Finding the biaxial strain in the (110) plane that gives CdS (zinc blende) the mean nearest-neighbour distance we want

We run VASP 6.6.1 with PBEsol on CdS (zinc blende) and change the biaxial strain in the (110) plane until the mean nearest-neighbour distance lands on 2.5205 Å, within 0.0007 Å. The runs are limited to -1.5, -1, -0.5 and 0 %, and nothing in between.

The first run, at 0 %, gives 2.5257 Å. Right now we are too high. Here the physics helps: stretching a crystal usually moves its atoms apart. That points us to -1 %, which gives 2.5163 Å. Fitting a straight line to the last two results, we land at roughly -0.55 %. The closest setting is -0.5 %, and there we get 2.5208 Å. We are within the tolerance now, so we can stop. In total it takes three runs.

Here are all the runs we just went through, in the order we made them.

```
strain (%),mean nearest-neighbour distance (Å)
0,2.5257
-1,2.5163
-0.5,2.5208
```